The aim was to find, among 11 crystals that contain phosphorus, a crystal whose band gap is 0.32 eV to within 0.07 eV. Each candidate was calculated separately using r2SCAN in GPAW 26.7.0. The geometries used here come from an earlier relaxation with PBE. The mean atomic mass of each candidate is already known and is listed below.

| candidate | structure | mean atomic mass (u) |
|---|---|---|
| Al2GaAs2P | I-4m2 | 50.8 |
| TaNbAsP | Imm2 | 94.9 |
| Ga3InSb3P | R3m | 90.0 |
| NbP | P6_3/mmc | 61.9 |
| TaP | WC type | 106.0 |
| Ga2SbAsP2 | Imm2 | 66.3 |
| Ga2PCl | Pmn2_1 | 51.5 |
| Al8AsP7 | Pmm2 | 31.7 |
| Al4SbP3 | Pmm2 | 40.3 |
| GaAlP2 | P-4m2 | 39.7 |
| AlInSbP | Pmm2 | 73.6 |

Earlier results for crystals that contain phosphorus show that those with a higher mean atomic mass mostly have a smaller band gap, and this is used to guide the choice of candidates.

For the first candidate, Al4SbP3, the band gap comes out as 0.81 eV.

That is too high, so the next candidate should have a higher mean atomic mass: Ga2PCl, at 51.5 u. It gave 0.36 eV.

The result agrees with 0.32 eV, which identifies this crystal as the one sought.